# Tuning the volume per atom of GeSn3O8 (P2/m) by share of Sn replaced by Zr

Search over share of Sn replaced by Zr for GeSn3O8 (P2/m). Target volume per atom: 12.276 Å³ within 0.030 Å³. Each run is a SevenNet-l3i5 calculation in SevenNet. Calculations can be done for 0, 33.3, 66.7 and 100 % and for no other settings.

Starting point: 33.3 %. Result: 12.074 Å³. Below target. With one point the trend is unknown, so 0 % is tried next. Result: 11.879 Å³.

A straight line through the last two runs reaches the target at about 68 %. The nearest available setting is 66.7 %. It gives 12.276 Å³. This is within the tolerance. The search ends here.